For GeSb2Te3Se (single layer), what biaxial strain in its plane gives a maximum zone-centre phonon frequency without LO shift of 177.0 cm⁻¹ within 0.9 cm⁻¹? Calculations with PBEsol, done in VASP, will tell us. Runs were not possible at arbitrary settings. We could use 0, +1, +2 and +4 % and no others.

We begin at 0 % and obtain 187.2 cm⁻¹. We started at the edge of the range of settings. That result was too high, which left only the settings on one side as candidates. Of these, +1 % came next, with a result of 180.9 cm⁻¹.

The last two runs define a straight line, and it meets the target at about +1.6 %. Since +2 % is the nearest setting we can use, we run there and find 176.6 cm⁻¹. The value is within the tolerance, which completes the search after three runs.

The table below lists every run described above, in the order in which it was made.

```
strain (%)  max. phonon at Γ, no LO shift (cm⁻¹)
0                                          187.2
1                                          180.9
2                                          176.6
```